Finding the biaxial strain in the (0001) plane that gives HfTiC (R3m) a prescribed mean nearest-neighbour distance

The mean nearest-neighbour distance of HfTiC (R3m) is to be brought to 2.1804 Å, with a tolerance of 0.0010 Å, by varying the biaxial strain in the (0001) plane. All values are obtained from MACE-MPA-0 calculations in MACE. Only a limited set of settings is available for the calculations, namely -1, -0.5, 0, +0.5 and +1 %.

A first run is made at 0 %, and a value of 2.1755 Å is obtained. The next setting is fixed by the observation that stretching a crystal usually moves its atoms apart. As the present value is too low, the run is made at +0.5 %. It gives 2.1806 Å. The target of 2.1804 Å is thus met within the tolerance, and the search is complete after two runs. From interpolation between the runs, the setting for exactly 2.1804 Å is estimated to be about +0.480 %.